Using HSE06 in the unnamed plane-wave code, I calculate the elastic constant C33 of one candidate at a time until one of 11 crystals that contain tungsten reaches 866.71 GPa, within 20.00 GPa.

From earlier calculations I already know the formation energy of each candidate:

```
candidate         formation energy (eV/atom)
TaAl10W (P312)                         -0.21
Ta3WN4 (P-6m2)                         -0.98
Al2W3Mo3 (R32)                         -0.15
NbAl10W (P312)                         -0.23
Au4W (I4/m)                             0.52
TiAl10W (P312)                         -0.20
Ni4W (I4/m)                             0.06
TiAlWC (P-3m1)                         -0.46
MgWN2 (P6_3/mmc)                       -0.95
WGe2 (I4/mmm)                           0.05
VW2N3 (R32)                            -0.53
```

Among crystals that contain tungsten, a higher formation energy mostly goes with a lower elastic constant C33, as earlier results show. This tells me which candidate to try. I start with WGe2, whose elastic constant C33 comes out as 434.31 GPa. The result lies below the target. Next I take MgWN2, with a lower formation energy of -0.95 eV/atom, and obtain 579.52 GPa. The value falls short of the target, so I move to Ta3WN4, whose formation energy of -0.98 eV/atom is lower. The calculation gives 869.34 GPa. That matches the target of 866.71 GPa, and I stop after three runs.